To find which of 13 crystals of space group Cm that contain sulfur reaches a transverse speed of sound of 1.64 km/s within 0.05 km/s, calculations with SevenNet-l3i5 in SevenNet are made candidate by candidate.

For each candidate, earlier calculations give the volume per atom shown in the table.

```
candidate      volume per atom (Å³)
Cu2HgSiTeSeS2                22.840
Cd2Cu2SeS3                   22.504
La4Se3SO4                    20.682
AlGaIn2S5O                   19.981
Hg4TeSeS2                    30.279
Cd6TeSe2S3                   28.973
Zn2Cd2SeS3                   24.052
Na4SiGeS6                    25.196
Cd2Hg2SeS3                   27.578
Sn4Se5S3                     27.015
Na4SiGeSO5                   15.757
Na4SiGeS4O2                  21.263
Zr2Si2SO7                    12.944
```

Earlier results for crystals of space group Cm that contain sulfur show that those with a larger volume per atom mostly have a lower transverse speed of sound, which guides the choice among these candidates.

The search starts with Cu2HgSiTeSeS2, which gives 1.79 km/s. Next, because the value is too high, comes Zn2Cd2SeS3, whose volume per atom of 24.052 Å³ is larger. Its result is 1.97 km/s. For Zn2Cd2SeS3, the result moved away from the target, against the rule of thumb, so the volume per atom is evidently not all that counts. The search goes on. Since the result is too high, the next candidate has a larger volume per atom. This is Sn4Se5S3, at 27.015 Å³, and it gives 1.75 km/s. A straight line through the last two results puts the target at a volume per atom of about 28.497 Å³. Of those left, Cd6TeSe2S3 comes nearest (28.973 Å³), and it gives 1.66 km/s. Since this is within the tolerance of the target value, this crystal is the one that was looked for, found after four runs.